Among 10 crystals that contain zinc, one with a formation energy of -1.053 eV/atom, within 0.080 eV/atom, was sought. The formation energy was calculated for one candidate at a time with VASP at the r2SCAN level. The candidates are listed below together with their volume per atom, taken from earlier calculations.

```
candidate          volume per atom (Å³)
ZnCd4Te5 (R3m)                    33.90
K4ZnSb2 (C222_1)                  39.22
Zn3HgTe2Se2 (Cm)                  27.17
Zn2PF (P-6m2)                     16.65
Zn2PdPtO4 (R-3m)                  11.49
ZnNiS4 (P2_1/c)                   16.06
Mg2ZnO3 (P3m1)                    11.80
ZnCdGe4O10 (Amm2)                 11.31
Mg3ZnO4 (Pmmm)                     9.37
MgZnHgS3 (P3m1)                   22.65
```

For crystals that contain zinc, it was found earlier that the formation energy is mostly higher where the volume per atom is larger. This trend is used in selecting candidates. For Mg2ZnO3, calculated first, the result was -2.504 eV/atom. A result below the target was obtained, so Zn3HgTe2Se2 was selected, having a larger volume per atom of 27.17 Å³. The calculation gave -0.533 eV/atom. A linear estimate from the last two results placed the target at a volume per atom of about 23.12 Å³. The nearest candidate left was MgZnHgS3 (22.65 Å³), which gave -0.913 eV/atom. Since the last result was too high, a candidate with a smaller volume per atom was taken. For Zn2PF (16.65 Å³), -1.017 eV/atom was obtained. This crystal is therefore the one that was sought, and the search is ended.